W2MoS9 (Cmmm): the pressure that gives the wanted lattice parameter b

The pressure at which the lattice parameter b of W2MoS9 (Cmmm) reaches 15.4918 Å, within 0.0100 Å, is sought by calculations with r2SCAN in the unnamed plane-wave code. Calculations are available for 0, 1, 2, 3 and 4 GPa only.

The search is started at 0 GPa, which gives 15.7048 Å. The result is too high, and pressure usually shortens the lattice parameters. The next setting is therefore 1 GPa, for which 15.6300 Å is obtained.

From the last two runs, a straight line suggests about 2.8 GPa. The closest setting available is 3 GPa, which yields 15.4926 Å. The target is thus met within the tolerance after three runs.